**Finding the biaxial strain in the (0001) plane that gives AlGa2As2N (P3m1) a chosen mean nearest-neighbour distance**

For AlGa2As2N (P3m1), the mean nearest-neighbour distance depends on the biaxial strain in the (0001) plane. The search seeks a mean nearest-neighbour distance of 2.196 Å, within 0.001 Å. The calculations use VASP 6.6.1 with PBE. Calculations are available only at -1.5, -0.75, 0, +0.75 and +1.5 %.

At 0 %, the first result is 2.207 Å. The last result was too high. In general, stretching a crystal usually moves its atoms apart. This led to -1.5 % as the next setting, with a result of 2.194 Å. The results at -1.5 % and 0 % lie on either side of the target. So -0.75 % is tried next. It gives 2.200 Å. Neither -1.5 % nor -0.75 % gives a result within the tolerance, although the target of 2.196 Å lies between them. They are neighbouring settings. The closer value, 2.194 Å, belongs to -1.5 %. A straight line between the two results reaches the target at about -1.25 %.